### Screening crystals of space group R-3m for a target volume per atom

One of 11 crystals of space group R-3m is wanted whose volume per atom is 21.53 Å³ within 0.40 Å³. The volume per atom comes from PBE runs in VASP, one crystal per run.

The table gives the known mean atomic mass of every candidate.

| candidate | mean atomic mass (u) |
|---|---|
| Mg2SO | 24.17 |
| Zn2S | 54.27 |
| NaH | 12.00 |
| AlAs2 | 58.94 |
| Ge3Se2 | 75.17 |
| Sc3BP2 | 34.60 |
| Al3S4I | 42.01 |
| LaAgS2 | 77.72 |
| Si2BiTe5 | 112.89 |
| TaH4 | 37.00 |
| Fe3Pt2 | 111.54 |

Earlier results for crystals of space group R-3m show that those with a higher mean atomic mass mostly have a larger volume per atom. This guides the choice of candidates.

1. Starting with Si2BiTe5, the volume per atom comes out at 38.77 Å³.
2. Since that is too high, TaH4, with a lower mean atomic mass of 37.00 u, is next. Result: 9.14 Å³.
3. From the last two results, a linear estimate puts the target near a mean atomic mass of 68.73 u. The next candidate is therefore Ge3Se2, with 75.17 u. It gives 21.54 Å³.

This is the crystal that was looked for. Total: three runs.